Calculations with PW91, run in SIESTA, can tell us at which pressure the lattice parameter a of LiZrPt2 (Heusler) comes to 6.3660 Å, within a tolerance of 0.0060 Å. Only the following settings can be computed: 0, 2, 4 and 6 GPa.

A first calculation at 0 GPa yields 6.4279 Å. With the current result too high, physics offers a clear hint: pressure usually shortens the lattice parameters. Following that hint, the search moves to 4 GPa, which gives 6.3758 Å.

Continuing in the same direction, to 6 GPa, gives 6.3482 Å, since the previous step had not gone far enough. Here the search comes up empty. The results for 4 GPa and 6 GPa lie on either side of 6.3660 Å, and there is no setting between them to try. Neither is within the tolerance, though 4 GPa is the closer one, with 6.3758 Å. Joining the two results with a straight line gives an estimate of about 4.7 GPa.